Matching a set ionisation energy: survey of films with (10-10) faces that contain tin

We require a crystal, from 8 films with (10-10) faces that contain tin, whose ionisation energy is 5.0 eV (tolerance 0.1 eV). Each candidate is calculated in turn with GPAW 26.7.0 at the PBE level.

Earlier calculations give the following values of band gap for the candidates.

\begin{tabular}{lrrr}
\hline
candidate & crystal structure & film & band gap (eV) \\
\hline
Sn2PbS3(10-10) & P-3m1 & 10.8 Å & 0.44 \\
SiSn(10-10) & wurtzite & 3.7 Å, H-capped & 1.47 \\
Si5SnC6(10-10) & P31m & 9.5 Å & 1.72 \\
GeSn(10-10) & P-3m1 & 3.8 Å, H-capped & 0.38 \\
PbSnS2(10-10) & R-3m & 3.6 Å & 0.48 \\
Rb2SnF6(10-10) & P-3m1 & 5.4 Å & 5.23 \\
Mg2Zn3SnSe3S3(10-10) & P31m & 18.1 Å & 1.32 \\
Si3Sn(10-10) & P-3m1 & 10.5 Å, H-capped & 0.31 \\
\hline
\end{tabular}

Past results for films with (10-10) faces that contain tin suggest that a larger band gap mostly means a higher ionisation energy, and this is used to guide the search.

The first candidate is Si3Sn(10-10), with an ionisation energy of 4.3 eV.

This is below the target, so a crystal with a larger band gap was chosen next: SiSn(10-10), whose band gap is 1.47 eV. It gives 4.9 eV.

That identifies the crystal sought. The search is complete after two runs.